Finding the pressure that gives InCuO2 (R-3m) the wanted bulk modulus

I need the pressure at which InCuO2 (R-3m) has a bulk modulus of 164 GPa, with a tolerance of 1 GPa. To find it I ran PBEsol calculations in Quantum ESPRESSO at several settings. Only the following settings can be run: 0, 1.5, 3 and 6 GPa.

My first setting was 1.5 GPa, which gives 142 GPa. Too low. A single run gives no direction, so I added a run at 6 GPa and got 163 GPa. This value is acceptable, and I stopped the search.